The goal is a density of 7.241 g/cm³ for AgO (P2_1/c), give or take 0.009 g/cm³. The question is what biaxial strain in the (001) plane gets there. We use PBE calculations in VASP to find out. Runs were possible at a fixed set of settings only. These were -0.8, 0, +0.8 and +1.6 %.

A first calculation at 0 % gives 7.185 g/cm³. It is known that stretching a crystal usually lowers its density. With the value too low, the search turns to −0.8 %. The result there is 7.246 g/cm³.

The value is within the tolerance. No further runs are needed. Between the runs, interpolation places the exact target of 7.241 g/cm³ at around −0.734 %.